Search over pressure for a prescribed volume per atom in AlIr (CsCl type)

Target: a volume per atom of 13.198 Å³ (tolerance 0.030 Å³) for AlIr (CsCl type), adjusted through the pressure. Method: PBE, Quantum ESPRESSO 7.5. Calculations are available only at 0, 2.5, 5 and 10 GPa.

The initial calculation at 0 GPa yields 13.723 Å³. The result is too high. The side of the next step is fixed by the fact that pressure lowers the volume per atom, and the run at 2.5 GPa gave 13.578 Å³. Drawing a straight line through the last two points places the target at about 9.1 GPa. The run at 10 GPa, the nearest available setting, gives 13.188 Å³. This meets the target within the tolerance, so the search terminates.